### Screening crystals that contain nickel by linear thermal expansion coefficient at 300 K

Using PET-OMAD-S in UPET, I calculate the linear thermal expansion coefficient at 300 K of one candidate at a time until one of 17 crystals that contain nickel reaches 14.92 ×10⁻⁶/K, within 0.30 ×10⁻⁶/K.

I start from the bulk modulus of each candidate, known from earlier calculations:

| candidate | structure | bulk modulus (GPa) |
|---|---|---|
| NiSb | NiAs type | 113.8 |
| ZrInNi2 | Heusler | 143.9 |
| NiCu | R-3m | 189.7 |
| YNi2 | cubic Laves | 121.9 |
| TiNiSb | half-Heusler | 126.6 |
| Co3NiSi8 | Pm-3m | 183.0 |
| HfNi | Cmcm | 146.1 |
| Al3NiRhRu | P4mm | 182.3 |
| YNi2B2C | I4/mmm | 190.7 |
| NiB | Pnma | 270.8 |
| ScNi2Sn | Heusler | 133.5 |
| Al2NiMo | Heusler | 160.7 |
| Sc4Ni3PdSb4 | P-43m | 104.8 |
| ZrTiNi2Sn2 | P-4m2 | 120.7 |
| NiSe2 | Pa-3 | 104.0 |
| HfAlNi2 | Heusler | 158.8 |
| NiH | rock salt | 240.3 |

Earlier results for crystals that contain nickel show that those with a higher bulk modulus mostly have a smaller linear thermal expansion coefficient at 300 K. I use this to guide my choice. First I calculate Sc4Ni3PdSb4, which gives 10.19 ×10⁻⁶/K. The result lies below the target. Next I take NiSe2, with a lower bulk modulus of 104.0 GPa, and obtain 14.91 ×10⁻⁶/K. With this crystal I have found the one with 14.92 ×10⁻⁶/K, after two runs in all.